Finding the strain along [0001] under uniaxial stress that gives AlGaIn2O6 (P-6m2) the wanted band gap

The task is to find the strain along [0001] under uniaxial stress at which the band gap of AlGaIn2O6 (P-6m2) reaches 1.626 eV, within 0.005 eV. We answer this with PBE calculations in Quantum ESPRESSO. Calculations are limited to this set: -1.6, -0.8, 0, +0.8 and +1.6 %.

At -1.6 %, our first calculation gives 1.693 eV. The first run used the setting at one end of the range, and its result was already too high. That leaves only the settings on one side, so the next run uses -0.8 %, which gives 1.671 eV.

Drawing a straight line through the last two results, the target lies near +0.84 %. The nearest available setting, +0.8 %, gives 1.623 eV. This is within the tolerance of the target, so the search stops here.